The task is to find the biaxial strain in the (001) plane at which the maximum zone-centre phonon frequency without LO shift of AlRu (CsCl type) reaches 169.2 cm⁻¹, within 1.0 cm⁻¹. We answer it with SevenNet-0 calculations in SevenNet. Here the available settings are 0, +0.8, +1.6 and +2.4 %, and results exist for no others.

The search opens with a run at +0.8 %, which gives 182.4 cm⁻¹. This is too high, and with a single run it is not clear which way to go, so a second run is made at +1.6 %. It gives 173.7 cm⁻¹. We are closer but not yet there, so the next run goes further, to +2.4 %, and gives 168.7 cm⁻¹. This is within the tolerance, so the search ends here after three runs.